# Screening crystals that contain arsenic for a target longitudinal speed of sound

The search looks among 13 crystals that contain arsenic for one with a longitudinal speed of sound of 5.4 km/s, to within 0.1 km/s. Candidates are calculated one after the other with PET-OMat-S in UPET. Already available for all candidates is the mean atomic mass, listed here:

```
candidate     structure  mean atomic mass (u)
AlGa2AsN2          Imm2                  44.9
In5As3P2           Imm2                  86.1
MgSiAs2          Pna2_1                  50.6
Na3Ag3As2          R-3m                  67.8
Al2SbAs          Pmc2_1                  62.7
Ga5Sb4As            R3m                  91.1
In8AsN7            Fmm2                  68.2
Ba2Cu3As2O2      I4/mmm                  71.9
Ga2In2Sb3As         R3m                 101.2
B3SbAsP            Imm2                  43.3
FeNiAs4            R-3m                  69.0
MgSnAsP      I2_12_12_1                  62.2
Al5InSb4As2          Cm                  73.9
```

The choice is guided by a trend seen in earlier results for crystals that contain arsenic: those with a higher mean atomic mass mostly show a lower longitudinal speed of sound.

Starting with MgSnAsP, the longitudinal speed of sound comes out at 4.7 km/s. Too low, so MgSiAs2 is tried next, with a lower mean atomic mass of 50.6 u. Its result is 5.2 km/s. On a straight line through the two latest results, the target corresponds to a mean atomic mass near 46.0 u. Next is AlGa2AsN2, the closest of those left at 44.9 u. It gives 6.3 km/s. The search ended without a match. Judging by the results so far and the rule that guided the search, the wanted crystal should have a mean atomic mass between 44.9 u and 50.6 u, but none of the untried candidates falls in that range. The closest result was that of MgSiAs2, at 5.2 km/s.